The question here is which of 8 films that contain oxygen has an electron affinity of 2.22 eV, to within 0.10 eV. We calculate the electron affinity for one candidate at a time with vdW-DF-C09 in SIESTA. The crystal structures were relaxed beforehand with r2SCAN. From previous calculations, the band gap of each candidate is as follows.

```
candidate,crystal structure,film,band gap (eV)
MgO(11-20),wurtzite,9.9 Å,3.20
Y2HfO5(001),Cmcm,10.8 Å,3.39
HfSiO4(110),I4_1/amd,7.0 Å,4.23
CaLaAlO4(100),I4mm,9.3 Å,2.82
LiInSi2O6(001),C2/c,10.1 Å,1.48
SrHfO3(100),Pnma,5.8 Å,3.35
HfSnO4(010),Pnc2,9.8 Å,2.33
TaAlO4(110),I4_1md,9.2 Å,2.90
```

Earlier results for films that contain oxygen show that those with a larger band gap mostly have a smaller electron affinity, which guides the choice. For HfSnO4(010), the first candidate, the calculated electron affinity is 5.26 eV. Since the value is too high, a crystal with a larger band gap comes next. That is Y2HfO5(001), at 3.39 eV, and it yields 1.07 eV. The linear estimate from the last two results is a band gap of about 3.10 eV. The closest remaining candidate is MgO(11-20), at 3.20 eV, which gives 2.28 eV. That makes this the crystal we were after, and the search is complete.